At which biaxial strain in the (001) plane does the density of PbS (rock salt) reach 7.5 g/cm³, within 0.1 g/cm³? We answer this with r2SCAN calculations in GPAW. The available settings are -1.5, 0, +1.5 and +3 %. No other settings can be run.

First run: +3 %, giving 7.1 g/cm³. So far the result is too low. We know that stretching a crystal usually lowers its density. This points to +1.5 %, which gives 7.3 g/cm³. A linear estimate from the last two runs points to about 0.0 %. We run the nearest setting, 0 %, and get 7.5 g/cm³. That matches 7.5 g/cm³ within the tolerance, and the search is done.